# FeNi3 (R-3m): finding the biaxial strain in the (0001) plane that gives the wanted Fermi velocity

The task: find the biaxial strain in the (0001) plane at which FeNi3 (R-3m) has a Fermi velocity of 2.788 ×10⁵ m/s, within 0.010 ×10⁵ m/s. We use PBEsol in Quantum ESPRESSO for each run. Keep the available settings in mind. They are -1.5, 0, +1.5 and +3 %, and nothing in between.

Our first setting is 0 %. It gives 2.751 ×10⁵ m/s. That is too low. One run does not tell us which way to go, so we try a second setting, +1.5 %. It gives 2.683 ×10⁵ m/s. A straight line through the last two points meets the target at roughly -0.8 %. So we try -1.5 % next. The result is 2.822 ×10⁵ m/s. The settings -1.5 % and 0 % are neighbours, and the target of 2.788 ×10⁵ m/s lies between their results. Neither result is within the tolerance, though. The closest is -1.5 %, with 2.822 ×10⁵ m/s. A straight line between the two results reaches the target at about -0.8 %.